Matching a target effective hole mass within crystals that contain sulfur

Task: among 12 crystals that contain sulfur, find one with an effective hole mass of 0.683 mₑ, within 0.010 mₑ. I compute one candidate at a time, using GLLB-SC in GPAW 26.7.0. The structures were relaxed beforehand with r2SCAN. Earlier calculations give the band gap of each candidate:

<table>
<tr><th>candidate</th><th>structure</th><th>band gap (eV)</th></tr>
<tr><td>ZrSO</td><td>P4/nmm</td><td>1.84</td></tr>
<tr><td>ZnPbSeS</td><td>Pmm2</td><td>1.15</td></tr>
<tr><td>ZnAlGaS4</td><td>I-4</td><td>4.83</td></tr>
<tr><td>ZnCd3S4</td><td>Pm</td><td>2.51</td></tr>
<tr><td>HgPb5S6</td><td>P-6m2</td><td>0.65</td></tr>
<tr><td>Cd6TeSe4S</td><td>Cm</td><td>1.11</td></tr>
<tr><td>ZnCd3SeS3</td><td>Pm</td><td>2.30</td></tr>
<tr><td>Cd4TeSe2S</td><td>Pmm2</td><td>1.06</td></tr>
<tr><td>YTlS2</td><td>R-3m</td><td>2.82</td></tr>
<tr><td>Ba3SeS2</td><td>P-3m1</td><td>4.29</td></tr>
<tr><td>ZnCd2HgS4</td><td>Pm</td><td>1.78</td></tr>
<tr><td>TiPbSO2</td><td>P4/mmm</td><td>0.63</td></tr>
</table>

I rely on a trend seen in earlier results for crystals that contain sulfur: a larger band gap usually means a larger effective hole mass.

First candidate: ZnCd3SeS3. Result: 0.384 mₑ. Below target. The next choice is Ba3SeS2, with a larger band gap of 4.29 eV, giving 0.683 mₑ. So this is the one, and I stop here.